Goal: a surface energy of 0.452 J/m² (within 0.004 J/m²) for As3P (R-3m), reached by changing the thickness of a film with (10-11) faces. Calculations were done with PBEsol in GPAW 26.7.0 with local orbitals. Runs were only possible at 5.4, 10.8, 16.2 and 21.7 Å.

The first run, at 5.4 Å, gave 0.417 J/m². After the first run at the end of the range gave too low a value, the only settings left were on one side of it. We ran 16.2 Å next. The result was 0.466 J/m². The target was bracketed by 5.4 Å and 16.2 Å. We ran 10.8 Å next, between the two, and obtained 0.455 J/m². This was close enough to 0.452 J/m², which ended the search after three runs.